## A worked search: density of states near the Fermi level across crystals that contain vanadium

Among 11 crystals that contain vanadium, we look for a density of states near the Fermi level of 0.552 states/eV per atom. Anything within 0.020 states/eV per atom will do. The density of states near the Fermi level comes from PBEsol calculations in the unnamed plane-wave code, done for one candidate after another. From earlier calculations, we have the following values of volume per atom.

| candidate | structure | volume per atom (Å³) |
|---|---|---|
| Ta2Nb2VN5 | P-6m2 | 10.2 |
| VMoC | P3m1 | 11.4 |
| TiVWC | P6_3mc | 12.8 |
| ZrVSiC | P4/mmm | 13.7 |
| ZrV2CN2 | P3m1 | 9.7 |
| LaVO3 | cubic perovskite | 11.3 |
| BaV2H2 | P-3m1 | 15.7 |
| Nb2VC | P6_3/mmc | 13.9 |
| VRe | CsCl type | 13.6 |
| NbV | CsCl type | 15.3 |
| VC | rock salt | 8.7 |

In earlier results for crystals that contain vanadium, volume per atom and density of states near the Fermi level mostly rise together. So we pick candidates by their volume per atom. We begin with ZrV2CN2. Its calculated density of states near the Fermi level is 0.610 states/eV per atom. Above the target, so the next candidate should have a smaller volume per atom. VC, at 8.7 Å³, gives 0.541 states/eV per atom. We have found the crystal we were looking for. The search is over.